## Share of Nb replaced by V required for a given lattice parameter a of TaNbN2 (P321)

At which share of Nb replaced by V does the lattice parameter a of TaNbN2 (P321) come to 5.11 Å, within 0.01 Å? Calculations with PBEsol, performed in VASP, are used to answer this. Only the following settings can be evaluated: 0, 33.3, 66.7 and 100 %.

The starting point is 0 %. The result there is 5.19 Å. With the first run at the limit of the range giving too high a value, the remaining settings all lie on one side of it. Of these, 33.3 % is taken next. The result is 5.14 Å. The linear estimate based on the last two runs is approximately 53 %. The closest setting that can be used is 66.7 %, and it yields 5.10 Å. This satisfies the tolerance, and the search is concluded.